We want the surface energy of NbAl5Ni2 (I4/mmm) to be 1.859 J/m², within 0.004 J/m². The question is which thickness of a film with (100) faces gives this. Calculations with r2SCAN in the unnamed code answer it. The allowed settings are 3.9, 5.9, 7.9 and 9.8 Å. We cannot run a calculation at any other setting.

First, a run at 3.9 Å. This gives 1.946 J/m². Since the first run sits at the end of the range and gives a value that is too high, only one direction is open. We try 5.9 Å. This gives 1.901 J/m².

This is closer, but the target is not yet reached. We go further, to 7.9 Å. There we get 1.861 J/m². That is within the tolerance, and no further run is needed.

All runs so far are collected in the following table, in order.

```
thickness (Å)	surface energy (J/m²)
3.9	1.946
5.9	1.901
7.9	1.861
```